Searching crystals of space group I-4m2 for a target band gap

To find which of 8 crystals of space group I-4m2 reaches a band gap of 0.8 eV within 0.1 eV, the candidates are calculated one after another with CP2K at the PBEsol level. The table below gives the mean atomic mass of each candidate, which is known beforehand.

```
candidate  mean atomic mass (u)
HfSiO4                     45.1
AlGa2AsP2                  50.5
Al2InSb3                   89.0
LuScTa2O8                  59.2
Al2InAsP2                  50.9
Zr2SiPbO8                  45.5
YTaGe2O8                   45.3
Ga2CuPSe2                  65.3
```

Among crystals of space group I-4m2, earlier results indicate that a higher mean atomic mass mostly goes together with a smaller band gap, which served as a guide in selecting the next candidate.

1. Beginning with HfSiO4, one obtains a band gap of 4.1 eV.
2. Too high a result leads next to Al2InSb3, whose mean atomic mass of 89.0 u is higher, and the calculation gives 0.8 eV.

This value matches the target of 0.8 eV within the tolerance, so this crystal is the one sought.